Selecting from crystals of space group R3m by transverse speed of sound

Among 11 crystals of space group R3m, we look for a transverse speed of sound of 5.7 km/s, to within 0.1 km/s, running PET-OMat-S in UPET for one candidate after another. Known values of mean atomic mass for the candidates are as follows.

```
candidate   mean atomic mass (u)
Al4HgAs4Se                  68.7
Al2Co2Cu3                   51.8
Cd5Se4S                     91.0
CuSnTeSe                    97.2
Al4GaN5                     24.8
SrAsH                       54.5
Al5As2P3                    37.8
ZrWMoC2                     79.0
VInGeC                      62.6
HfMoCN                      75.1
CdSnTeS                     97.7
```

The choice is guided by earlier results for crystals of space group R3m: where the mean atomic mass is higher, the transverse speed of sound is mostly lower.

The first candidate is Al5As2P3, and its transverse speed of sound comes out as 3.9 km/s. Since the result falls short of the target, Al4GaN5 follows, with a lower mean atomic mass of 24.8 u, and yields 5.6 km/s. With a result matching 5.7 km/s, this crystal is the one looked for. It took two runs.